The target was a work function of 3.616 eV, with a tolerance of 0.060 eV, and the candidates were 11 films that contain germanium. Each run used PBEsol in GPAW 26.7.0 and covered a single candidate.

From earlier calculations, the mean nearest-neighbour distance was available for all candidates, as shown here.

```
candidate,crystal structure,film,mean nearest-neighbour distance (Å)
Ba6SiGe3Sb2(010),–,"8 Å, Sb at the surface",3.00
CaGe2(11-20),P6_3mc,6.0 Å,2.63
ZrSiGe(001),C2/c,11.3 Å,2.62
Si2Ge3Pb(010),Imm2,12.2 Å,2.47
MnAlGe(100),–,"8 Å, Mn at the surface",2.48
NbWSi2Ge2(010),Cm,4.9 Å,2.55
W2Si3Ge(010),Cmmm,4.0 Å,2.52
BeCoNiGe(110),F-43m,3.9 Å,2.27
WSiGe(100),C2/m,16.0 Å,2.61
Mo2Si3Ge(010),Amm2,4.6 Å,2.52
Li2AgGe(110),Heusler,4.4 Å,2.66
```

The choice was guided by earlier results for films that contain germanium: among them, a larger mean nearest-neighbour distance mostly came with a smaller work function. The search started with MnAlGe(100). Its work function was 4.637 eV. Being too high, the result led to the choice of Li2AgGe(110), a crystal with a larger mean nearest-neighbour distance of 2.66 Å, which yielded 3.306 eV. Drawing a straight line through the last two results, we estimated that the target lay at a mean nearest-neighbour distance of about 2.62 Å. The closest remaining candidate was ZrSiGe(001) (2.62 Å), which gave 3.586 eV. The value was close enough to 3.616 eV, and the search stopped with this crystal.